## Searching crystals that contain tellurium for a set minimum direct gap

Which of 10 crystals that contain tellurium had a minimum direct gap of 0.60 eV, within 0.10 eV? We calculated one candidate after another with LAK in VASP. Each candidate's mean nearest-neighbour distance, taken from earlier calculations, is given in the table.

| candidate | mean nearest-neighbour distance (Å) |
|---|---|
| K3NaTe2O8 (P-3m1) | 2.0346 |
| LiTaCu2Te4 (P-42m) | 2.6711 |
| Mg2Cd2TeSe3 (Cm) | 2.6448 |
| Sr2WTeO8 (I-4) | 1.9486 |
| Mg5Te3Se2 (I-4m2) | 2.6962 |
| CdPb5Te6 (C2/m) | 3.2415 |
| BaTiTe3 (P3m1) | 3.0088 |
| Ba2WTeO8 (I-4) | 1.9742 |
| AlAuTe2 (I-42d) | 2.7058 |
| KTeCN (Pbcm) | 1.8293 |

Earlier results for crystals that contain tellurium showed that those with a larger mean nearest-neighbour distance mostly had a smaller minimum direct gap, and this guided the choice.

The first candidate was K3NaTe2O8, with a minimum direct gap of 3.29 eV. The result was above the target, so BaTiTe3 came next, at a larger mean nearest-neighbour distance of 3.0088 Å. It gave 0.58 eV. It met the target of 0.60 eV, so no further crystals were examined.